For Ta2Nb3N5 (R-3m), find the pressure at which the volume per atom comes to 10.55 Å³ within 0.03 Å³. Each run is a calculation with PBE in VASP 6.6.1. Only the following settings are available: 0, 5, 10 and 20 GPa.

Starting at 5 GPa, the result is 10.64 Å³.

Next step: 20 GPa, chosen because the value is too high and pressure lowers the volume per atom. This run gives 10.21 Å³.

A straight line through the last two runs reaches the target at about 8.1 GPa. The nearest available setting is 10 GPa, which gives 10.49 Å³.

Between the neighbouring settings 5 GPa and 10 GPa the result passes the target of 10.55 Å³, yet both miss the tolerance. So the search ends without a match. 10 GPa comes closest with 10.49 Å³, and a straight line between the two points gives about 8.0 GPa for the target.